## Finding the biaxial strain in the (001) plane that gives ZnAl (Cm) the in-plane stress we want

Suppose we want the in-plane stress of ZnAl (Cm) to be −0.718 GPa, give or take 0.080 GPa. What biaxial strain in the (001) plane is needed? Calculations with PBE, using VASP 6.6.1, will tell us. Only the following settings are available for the runs: -1, -0.5, +0.5 and +1 %.

Our first calculation is at +0.5 %. The result is 0.157 GPa. So far the value is too high. Since more stretching needs more tensile stress, the next setting to try is −1 %, which gives −1.175 GPa.

The last two runs define a straight line, which crosses the target near −0.49 %. The closest setting on offer is −0.5 %. It gives −0.665 GPa. This is near enough to −0.718 GPa, so we stop after three runs.